At which pressure does the minimum direct gap of TiPtGe (half-Heusler) reach 1.84 eV, to within 0.01 eV? We answer this with PBEsol calculations in PySCF 2.15.1. Keep in mind that runs can be done only at 0, 3, 6 and 12 GPa.

At 6 GPa, the first result is 1.90 eV. We are above the target and cannot yet tell which way to move, so we run at 3 GPa. The result is 1.88 eV. A straight line through the last two runs reaches the target at about -3.0 GPa. The nearest available setting is 0 GPa, which gives 1.84 eV. That is within the tolerance, which ends the search after three runs.